## Status of the search among point defects in crystals that contain indium for a wanted defect formation energy

My aim is a crystal among 8 point defects in crystals that contain indium with a defect formation energy of 3.50 eV, give or take 0.09 eV. I run r2SCAN calculations in VASP for one candidate after another. For each candidate, the maximum shift of a host atom from earlier calculations is listed below.

| candidate | crystal structure | defect | max. shift of a host atom (Å) |
|---|---|---|---|
| Al2InN3 | Cmc2_1 | In-on-Al antisite (site 1 of 2), cell of 24 atoms | 0.228 |
| GaIn2Te3 | P-3m1 | Te-on-In antisite, cell of 24 atoms | 0.100 |
| AlGa2In2As5 | Cm | As vacancy (next to 3 Ga and 1 In), cell of 29 atoms | 0.982 |
| Sc2AlIn2N5 | C2/m | N vacancy (next to 2 In and 4 Sc), cell of 29 atoms | 0.147 |
| Al3In3P2N4 | P3m1 | In-on-Al antisite (next to 3 N and 1 P), cell of 36 atoms | 0.257 |
| InB4Sb4P | I-4 | Sb interstitial, cell of 31 atoms | 1.785 |
| Al4InAs2P3 | R3m | Al interstitial, cell of 31 atoms | 0.580 |
| AlGa3In2As6 | Cm | As-on-In antisite (site 2 of 2), cell of 24 atoms | 0.110 |

Earlier results for point defects in crystals that contain indium indicate that the defect formation energy tends to be higher when the maximum shift of a host atom is larger, so I chose candidates with this in mind.

The first candidate is the As-on-In antisite in AlGa3In2As6, with a defect formation energy of 1.94 eV. The value is below the target. I therefore chose the Al interstitial in Al4InAs2P3, with its larger maximum shift of a host atom of 0.580 Å, and got 3.47 eV. With this result, I have found the crystal I was looking for, after two runs.